Searching crystals of space group F222 that contain germanium for a target Drude plasma energy

The task is to identify which of 10 crystals of space group F222 that contain germanium reaches a Drude plasma energy of 1.947 eV within 0.080 eV. Calculations with r2SCAN in the unnamed code treat one candidate at a time. For each candidate, the volume per atom is known from earlier calculations and is given below.

```json
[
  {"candidate": "WSiGe", "volume per atom (Å³)": 14.220},
  {"candidate": "TiVSi2Ge2", "volume per atom (Å³)": 14.133},
  {"candidate": "TiSiGe", "volume per atom (Å³)": 14.889},
  {"candidate": "HfTiSi2Ge2", "volume per atom (Å³)": 15.885},
  {"candidate": "TaSiGe", "volume per atom (Å³)": 15.394},
  {"candidate": "TiWSi2Ge2", "volume per atom (Å³)": 14.608},
  {"candidate": "MoSiGe", "volume per atom (Å³)": 14.217},
  {"candidate": "TiNbSi2Ge2", "volume per atom (Å³)": 15.135},
  {"candidate": "TiMoSi2Ge2", "volume per atom (Å³)": 14.582},
  {"candidate": "TiTaSi2Ge2", "volume per atom (Å³)": 15.054}
]
```

The choice of candidates is guided by earlier results for crystals of space group F222 that contain germanium, in which a larger volume per atom mostly coincides with a higher Drude plasma energy.

The first candidate is TaSiGe, with a Drude plasma energy of 3.776 eV. To bring the value down, the next candidate is MoSiGe, with a smaller volume per atom of 14.217 Å³. Its result is 1.910 eV. This crystal fulfils the condition, which concludes the search.